This section determines the biaxial strain in the (10-10) plane required for HfWN2 (P-3m1) to reach a density of 14.223 g/cm³ within 0.010 g/cm³. All runs were performed in SevenNet 0.13.0 at the SevenNet-l3i5 level. Only the settings -0.5, 0, +0.5 and +1 % can be used for the runs.

The search was started at 0 %, where a value of 14.363 g/cm³ was obtained. Because stretching a crystal usually lowers its density, a result that is too high indicates on which side the next setting lies. +1 % was therefore run, giving 14.229 g/cm³. With this result inside the tolerance, the search was concluded after two runs.